For ZnIn2Se4 (I-4), find the biaxial strain in the (001) plane that gives a mean nearest-neighbour distance of 2.5109 Å, to within 0.0007 Å. You compute each setting with PET-OMAD-S in UPET 0.3.1. You can run the calculation only at 0, +0.75, +1.5 and +2.25 %.

You start at 0 % and obtain 2.5022 Å. So far the result is too low. We know that stretching a crystal usually moves its atoms apart. This tells us which side to search, and the next run uses +0.75 %, which gives 2.5056 Å.

A straight line through the two latest points meets the target at roughly +1.92 %. At +2.25 %, the nearest setting, the result is 2.5126 Å. Since the results at +0.75 % and +2.25 % bracket the target, you try +1.5 %, which lies between them, and get 2.5090 Å. None of the available settings works. The results for +1.5 % and +2.25 % enclose the target of 2.5109 Å, and both lie outside the tolerance. Of the two, +2.25 % comes closest with 2.5126 Å. A linear estimate places the target at about +1.90 %.